Task: find the pressure at which RbPbI2Br (Pmmm) has an effective hole mass of 0.364 mₑ ± 0.009 mₑ, using r2SCAN in VASP 6.6.1. No setting other than 0, 1.5, 3 and 6 GPa can be run.

We start at 0 GPa and obtain 0.441 mₑ.

The first run used an end setting of the range and its result was too high, so only settings on one side remain. The next is 3 GPa, which gives 0.320 mₑ.

A straight line through the last two runs reaches the target near 1.9 GPa. The nearest available setting is 1.5 GPa, which gives 0.369 mₑ.

The result is close enough to 0.364 mₑ, and the search ends here.